Calculations with LDA in GPAW are made for one candidate after another, to find which of 12 crystals of space group I-42d has an effective hole mass of 0.10 mₑ within 0.01 mₑ. The minimum direct gap of every candidate is known from previous calculations and is tabulated as follows.

| candidate | minimum direct gap (eV) |
|---|---|
| GaCuTe2 | 0.4 |
| CuBTe2 | 1.1 |
| LiGaSe2 | 2.1 |
| NaGaTe2 | 1.5 |
| GaCuS2 | 0.8 |
| YGaN2 | 2.6 |
| LiGaTe2 | 1.8 |
| LiInTe2 | 1.5 |
| LiAlTe2 | 2.2 |
| AgGaS2 | 0.8 |
| SnS2 | 1.4 |
| NaGaS2 | 2.5 |

Within crystals of space group I-42d, earlier data show that crystals with a larger minimum direct gap mostly also have a larger effective hole mass. This is used to direct the search. First, LiGaTe2 is calculated, giving 0.32 mₑ. This is too high, so a crystal with a smaller minimum direct gap is taken next: SnS2, whose minimum direct gap is 1.4 eV. It gives 0.42 mₑ. The result for SnS2 does not follow the rule of thumb and lies further from the target. Factors other than the minimum direct gap must matter, so the search is continued. As the value is above the target, GaCuTe2 is tried next, having a smaller minimum direct gap (0.4 eV). It yields 0.10 mₑ. This matches the target of 0.10 mₑ within the tolerance, so the search is complete.